Among 14 films with (10-10) faces, I looked for one with an ionisation energy of 4.5 eV, within 0.1 eV, calculating one at a time with PBE in VASP.

The table below collects the band gap of the candidates from earlier calculations.

| candidate | crystal structure | film | band gap (eV) |
|---|---|---|---|
| ScAlN2(10-10) | R-3m | 5.3 Å | 0.7 |
| BN(10-10) | wurtzite | 6.6 Å | 4.5 |
| GaIn5P6(10-10) | P31m | 18.7 Å | 1.0 |
| In2AsP(10-10) | – | 8 Å, P at the surface | 1.0 |
| Si(10-10) | P6_3/mmc | 13.3 Å, H-capped | 0.7 |
| Zn3Te2Se(10-10) | – | 11 Å, Se at the surface | 1.4 |
| InAs(10-10) | wurtzite | 7.6 Å | 0.8 |
| MgTe(10-10) | P6_422 | 14.2 Å | 1.6 |
| ZnHgSe2(10-10) | P6_3mc | 3.7 Å | 1.1 |
| ZnSe(10-10) | wurtzite | 3.5 Å | 2.2 |
| CdTe(10-10) | wurtzite | 16.2 Å | 1.1 |
| RbMnBr3(10-10) | P6_3/mmc | 6.6 Å | 1.3 |
| Ga5InAs3P3(10-10) | P31m | 12.0 Å | 1.3 |
| Sc2GaN3(10-10) | P-3m1 | 8.2 Å | 0.8 |

For films with (10-10) faces, previous results suggest that the band gap and the ionisation energy mostly rise together. Candidates with a larger band gap should therefore have a higher ionisation energy, and I chose on that basis. First up was ZnHgSe2(10-10), with a result of 5.5 eV. That is too high, so the next candidate needed a smaller band gap: ScAlN2(10-10), with 0.7 eV. It gave 4.5 eV. This one fits, and the search ended after two runs.